Among 14 crystals that contain scandium, a crystal is sought whose minimum direct gap is 1.46 eV ± 0.10 eV. Candidates are calculated one by one with PBEsol in VASP.

Earlier calculations give the following values of mean nearest-neighbour distance for the candidates.

\begin{tabular}{lrr}
\hline
candidate & structure & mean nearest-neighbour distance (Å) \\
\hline
Sc4TeSeO4 & Cmmm & 2.295 \\
ScGaO3 & I4/mcm & 1.965 \\
La2ScAlN4 & R3m & 2.339 \\
ScBiO3 & Pnma & 2.140 \\
ScAl3O6 & R-3 & 1.880 \\
Sc2AlIn3N6 & Pmm2 & 2.200 \\
ScAl2InN4 & I-4m2 & 2.033 \\
Sc5Al3N8 & R-3m & 2.144 \\
La2ScGaO6 & P2\_1/c & 2.082 \\
ScAl2InN4 & P4/mmm & 2.144 \\
Sc2PbS4 & Pnma & 2.612 \\
ScB4N5 & R3m & 1.602 \\
Sc2AlGa3N6 & P31m & 1.942 \\
Sc4Al3N7 & R3m & 2.136 \\
\hline
\end{tabular}

Among crystals that contain scandium, a larger mean nearest-neighbour distance has in earlier results mostly gone with a smaller minimum direct gap. The choice of candidates follows this rule.

1. The first candidate is ScGaO3, with a minimum direct gap of 2.52 eV.
2. The result exceeds the target. The next candidate has a larger mean nearest-neighbour distance: Sc5Al3N8 (2.144 Å), giving 1.45 eV.

This is the crystal sought. The search is complete after two runs.